We want to find, among 14 crystals that contain iron, one with a transverse speed of sound of 3.40 km/s give or take 0.07 km/s. Each candidate is calculated in turn using MACE with MACE-MPA-0.

The table below lists the mean nearest-neighbour distance of each candidate, taken from earlier calculations.

| candidate | mean nearest-neighbour distance (Å) |
|---|---|
| FeIr7 (Fm-3m) | 2.721 |
| Al3Fe4 (I4/mmm) | 2.501 |
| Fe2Co2N (P4/mmm) | 2.021 |
| MnFeNi6 (Fm-3m) | 2.517 |
| Fe5CuSe6 (R-3) | 2.498 |
| Fe2Co2Ni (R3m) | 2.494 |
| Fe3Ni5Pt4 (Pmmm) | 2.600 |
| FeNi2Pt (Pmmm) | 2.531 |
| FeCoB2 (Imma) | 1.951 |
| FeCo4CuS8 (F-43m) | 2.186 |
| In2Fe3Mo3 (R-3m) | 2.631 |
| Cr3Fe3Ni2N2 (P-4m2) | 2.024 |
| FeCoSi4 (R-3m) | 2.330 |
| Fe2CoNi4Pt (Pmm2) | 2.517 |

For crystals that contain iron, earlier calculations suggest that as mean nearest-neighbour distance rises, transverse speed of sound tends to fall. The choice of the next candidate follows this trend. The first candidate is FeCoSi4, and its transverse speed of sound comes out at 2.91 km/s. Below target. Going to a smaller mean nearest-neighbour distance, we calculate FeCo4CuS8 (2.186 Å) and get 3.41 km/s. The result lies within the tolerance, which makes this crystal the answer.